We searched for the strain along [001] under uniaxial stress that brings the mean nearest-neighbour distance of NiPtIr2Si4 (Pm) to 2.4030 Å within 0.0007 Å, calculating each setting with PBE in VASP 6.6.1. Calculations are available only at 0, +1.5, +3 and +4.5 %, so the answer is limited to these settings.

Starting at 0 %, we obtain 2.3938 Å. It is known that stretching a crystal usually moves its atoms apart. As the value so far is too low, the search turned to +1.5 %, where the result was 2.3983 Å. A linear estimate from the last two runs points to about +3.1 %. We used +3 %, as near to this as possible, and found 2.4029 Å. This is within the tolerance, which ends the search after three runs.

All of these runs are collected in the following table in the order in which they were carried out.

```
strain (%)  mean nearest-neighbour distance (Å)
0                                        2.3938
1.5                                      2.3983
3                                        2.4029
```